Problem: at which biaxial strain in the (010) plane does the minimum direct gap of YScTa2O8 (P2) reach 4.19 eV, within 0.01 eV? Calculations with PBEsol in GPAW 26.7.0 answer this. Only the following settings are available for calculation: -0.75, 0, +0.75 and +1.5 %.

Starting at 0 % gives 4.17 eV. The value is too low, and the direction is not yet known. A second run at +0.75 % gives 4.13 eV. Moving away from the target. Reversing to -0.75 % yields 4.19 eV. This meets the target 4.19 eV within the tolerance. The search ends, having taken three runs.